Among 10 crystals that contain gold, we look for one with a Fermi velocity of 8.0 ×10⁵ m/s, within 0.2 ×10⁵ m/s, calculating the Fermi velocity with PBE+rVV10L in VASP for one candidate at a time.

For reference, the table below lists the volume per atom of each candidate, taken from earlier calculations.

| candidate | structure | volume per atom (Å³) |
|---|---|---|
| AuPd3 | Cu3Au type | 15.67 |
| AuPt | WC type | 16.53 |
| AgAu | NiAs type | 20.95 |
| Hf2Au | I4/mmm | 20.32 |
| AuSn3 | Cu3Au type | 24.53 |
| Cu3Au | Cu3Au type | 13.31 |
| AuPt | CsCl type | 16.55 |
| AuSn | NiAs type | 23.31 |
| AuPt | R-3m | 16.46 |
| InAu | WC type | 22.98 |

In earlier results for crystals that contain gold, candidates with a larger volume per atom mostly also had a higher Fermi velocity, so we let the volume per atom steer the search. Calculating AuSn first, we find a Fermi velocity of 11.4 ×10⁵ m/s. The result exceeds the target, which points to a smaller volume per atom. We therefore take Hf2Au (20.32 Å³) and obtain 4.9 ×10⁵ m/s. Drawing a straight line through the last two points, we expect the target at a volume per atom of roughly 21.75 Å³. AgAu, at 20.95 Å³, is the nearest of those remaining and gives 8.1 ×10⁵ m/s. That result lies within the tolerance, which makes this crystal the one sought. The search took three runs in total.